# Tuning Zn4TeSe2S (Pm) to a set minimum direct gap through the biaxial strain in the (010) plane

For Zn4TeSe2S (Pm), the biaxial strain in the (010) plane is changed until the minimum direct gap comes to 1.50 eV, within 0.02 eV. Method: HSE06@PBE. Program: GPAW. Structures were relaxed with PBEsol before these calculations. Runs are available only at -1.5, -0.75, 0, +0.75 and +1.5 %.

First run: +0.75 %, giving 1.61 eV. The result is too high. One point does not give a direction. So the next run is at +1.5 %, giving 1.50 eV. That is close enough to 1.50 eV. Search done after two runs.